At which pressure does the density of states near the Fermi level of HfFe2 (P6_3/mmc) come to 0.843 states/eV per atom, within 0.005 states/eV per atom? Calculations with RPBE, performed in SIESTA 5.4.2, are used to answer this. The crystal structures used here had previously been relaxed with PBE. Only the following settings can be evaluated: 0, 5, 10 and 15 GPa.

The search begins at 0 GPa, which gives 0.736 states/eV per atom. With the first run at the limit of the range giving too low a value, the remaining settings all lie on one side of it. Of these, 10 GPa is taken next. The result is 0.806 states/eV per atom. The linear estimate based on the last two runs is approximately 15.3 GPa. The closest setting that can be used is 15 GPa, and it yields 0.843 states/eV per atom. This is within the tolerance of the target, and the search ends.